The question is at which pressure the minimum direct gap of CdPbO2 (P4mm) reaches 1.465 eV, within 0.010 eV. I answered it with calculations using rev-vdW-DF2 in VASP 6.6.1. As for the grid, it covers 0, 1.5, 3, 4.5 and 6 GPa and nothing in between, since no other settings could be run.

At 0 GPa, the first calculation comes out at 1.580 eV. With the first run at the end of the range already too high, the search could only move one way. Running 3 GPa gave 1.405 eV. From a linear estimate through the last two runs, the target should be near 2.0 GPa. The closest available setting, 1.5 GPa, gives 1.468 eV. That matches 1.465 eV within tolerance, so the search is done.